Aim: find the biaxial strain in its plane at which BiSbTe2Se (single layer) has a mean nearest-neighbour distance of 3.042 Å (tolerance 0.002 Å). Method: PBE, run in GPAW. Only 0, +1, +2 and +4 % can be run, and nothing else is available.

The first calculation, at 0 %, comes out at 3.033 Å.
+2 % next, because the value is too low and stretching a crystal usually moves its atoms apart. Result: 3.053 Å.
Drawing a straight line through the last two points puts the target near +0.9 %. The closest setting on offer is +1 %. Result: 3.043 Å.
This is close enough to 3.042 Å, so the search ends here, after three runs.

Summary of the runs above, earliest first.

| strain (%) | mean nearest-neighbour distance (Å) |
|---|---|
| 0 | 3.033 |
| 2 | 3.053 |
| 1 | 3.043 |